# Data on AlGaCu2O4 (P-3m1): strain along [11-20] under uniaxial stress and the resulting uniaxial stress

The aim is to find the strain along [11-20] under uniaxial stress at which the uniaxial stress of AlGaCu2O4 (P-3m1) reaches -1.19 GPa, to within 0.20 GPa. The uniaxial stress is calculated with PBEsol in VASP. Calculations are available only at the following settings: -1, -0.5, +0.5 and +1 %.

Starting at +1 %, the result is 2.26 GPa. It is known that more stretching needs more tensile stress. With the current value too high, the next run therefore uses -0.5 % and returns -1.16 GPa. As this falls within the tolerance, the search is complete.